# EuIn2Si2 (P4mm): strain along [001] under uniaxial stress required for a target mean nearest-neighbour distance

The mean nearest-neighbour distance of EuIn2Si2 (P4mm) is to be brought to 2.7732 Å (tolerance 0.0020 Å) by varying the strain along [001] under uniaxial stress. Each run uses PBEsol in VASP 6.6.1. Only the following settings are open for runs: -2.4, -1.2, 0, +1.2 and +2.4 %.

Initial setting +1.2 %. Result: 2.7999 Å. The value is too high. Stretching a crystal usually moves its atoms apart, so the search moves to 0 %, which gives 2.7901 Å.

A linear estimate gives about −2.1 %. Run at −2.4 %, nearest possible: 2.7720 Å. That meets the target 2.7732 Å within tolerance. Search stopped after three runs.

For reference, the full sequence of runs is tabulated below.

```json
[
  {"strain (%)": 1.2, "mean nearest-neighbour distance (Å)": 2.7999},
  {"strain (%)": 0, "mean nearest-neighbour distance (Å)": 2.7901},
  {"strain (%)": -2.4, "mean nearest-neighbour distance (Å)": 2.7720}
]
```